The question now is which of 10 crystals that contain arsenic has a band gap of 0.701 eV, to within 0.050 eV. I calculate the band gap with r2SCAN in GPAW 26.7.0, one candidate at a time. The crystal structures had been relaxed beforehand with a different method, PBE.

Each candidate comes with a known mean atomic mass, given in this table.

| candidate | structure | mean atomic mass (u) |
|---|---|---|
| GaAlAs2 | F-43m | 61.64 |
| Ga2SbAs | R3m | 84.03 |
| Ga2BAs3 | Imm2 | 62.50 |
| Li3As | P6_3/mmc | 23.94 |
| AlInAsP | Pmm2 | 61.92 |
| AlGa7As5P3 | Cm | 61.41 |
| BaPd2AsP | P4mm | 91.21 |
| AlIn2As2N | P3m1 | 70.08 |
| K4ZnAsP | R3m | 46.81 |
| Ga3AsP2 | P3m1 | 57.67 |

Earlier results tell me that, for crystals that contain arsenic, the band gap mostly goes down when the mean atomic mass goes up. This guides which candidate I try next.

1. Starting with AlIn2As2N, I get 0.000 eV.
2. Since the value lies below the target, I choose a crystal with a lower mean atomic mass. This is K4ZnAsP (46.81 u), which gives 1.156 eV.
3. Drawing a straight line through the two latest points, I expect the target at a mean atomic mass of about 55.97 u. I take Ga3AsP2, at 57.67 u, the nearest one left, and obtain 1.474 eV.
4. This goes against the rule of thumb: Ga3AsP2 takes me further from the target. So the mean atomic mass is not the whole story, and I keep going. Since the value lies above the target, I choose a crystal with a higher mean atomic mass. This is Ga2BAs3 (62.50 u), which gives 0.720 eV.

That is within the tolerance, so this is the crystal I was looking for.